On the choice of biaxial strain in the (001) plane that gives Zr4TiN5 (C2/m) a desired density

We ask what biaxial strain in the (001) plane brings the density of Zr4TiN5 (C2/m) to 6.61 g/cm³, allowing a deviation of 0.02 g/cm³. The answer is sought through calculations with PBE in Quantum ESPRESSO. The search is confined to the settings -1.5, 0, +1.5 and +3 %, since these are the only ones at which a run can be made.

Starting at 0 %, one obtains 6.87 g/cm³.

It is known that stretching a crystal usually lowers its density. With the current value too high, this fixes the side on which the search must continue, and the run with +3 % returned 6.60 g/cm³. That is close enough to 6.61 g/cm³, so no further run is needed.